We seek, among 9 crystals that contain germanium, a crystal whose maximum zone-centre phonon frequency without LO shift is 324 cm⁻¹ to within 10 cm⁻¹. Each candidate is calculated in turn using GFN1-xTB in tblite.

Known values of the mean atomic mass for the candidates are as follows.

\begin{tabular}{lrr}
\hline
candidate & structure & mean atomic mass (u) \\
\hline
Si2Ge5Sn3 & R3m & 78 \\
SiGe3 & P3m1 & 61 \\
Si8GeC & Imm2 & 31 \\
Ge5Sn7 & Pmm2 & 100 \\
Ge5Sn4Pb & R3m & 105 \\
Si7GeSn2 & Imm2 & 51 \\
Ge5Sn7 & P3m1 & 100 \\
Si3Ge13 & P3m1 & 64 \\
Ge4SnC3 & P3m1 & 56 \\
\hline
\end{tabular}

The choice is guided by a trend seen in earlier results for crystals that contain germanium: a higher mean atomic mass mostly comes with a lower maximum zone-centre phonon frequency without LO shift. For Ge5Sn7 (P3m1), the first candidate, the calculation gives 238 cm⁻¹. This is too low, so a crystal with a lower mean atomic mass is tried next: Si3Ge13, whose mean atomic mass is 64 u. It gives 320 cm⁻¹. The result meets the target of 324 cm⁻¹, so this is the crystal that was looked for.